A search over crystals that contain magnesium for a given Debye temperature

Which of these 12 crystals that contain magnesium has a Debye temperature of 277.7 K, within 20.0 K? To find out, I calculate the Debye temperature for one candidate at a time with SevenNet-0 in SevenNet 0.13.0.

The table below gives the known mean atomic mass of each candidate.

| candidate | mean atomic mass (u) |
|---|---|
| Mg5Sn2O7 (C2/m) | 33.6 |
| Mg5HgSe2S4 (P3m1) | 50.7 |
| MgSc2N2F2 (F-43m) | 25.7 |
| MgSc4ZnN4F4 (F-43m) | 28.7 |
| Mg4Zn3NiO8 (P3m1) | 30.0 |
| MgZnGaAgS4 (I-4) | 49.4 |
| MgPdO2 (Pmna) | 40.7 |
| Mg4ScAlO7 (P6_3/mmc) | 21.6 |
| MgZn3Cd2O6 (Cm) | 45.1 |
| MgAg (CsCl type) | 66.1 |
| Mg4ZnNi3O8 (P-6m2) | 29.2 |
| Mg6ZnO7 (I4/mmm) | 23.1 |

Earlier results for crystals that contain magnesium show that those with a higher mean atomic mass mostly have a lower Debye temperature, so I used that to guide the choice.

1. First came Mg6ZnO7. Its Debye temperature came out at 719.8 K.
2. That is too high, so the next candidate has a higher mean atomic mass: MgAg, with 66.1 u. It gave 180.9 K.
3. Too low, so the search moved to a lower mean atomic mass. The next candidate, Mg5HgSe2S4 with 50.7 u, gave 246.1 K.
4. A straight line through the last two results puts the target at a mean atomic mass of about 43.2 u. Of the candidates left, MgZn3Cd2O6 comes nearest, at 45.1 u, and it gave 338.2 K.
5. A linear estimate from the last two results points to a mean atomic mass of about 48.8 u. I took MgZnGaAgS4, the nearest of those left with 49.4 u, and got 279.0 K.

That matches the target of 277.7 K within the tolerance, so this is the crystal I was looking for. It took five runs to find it.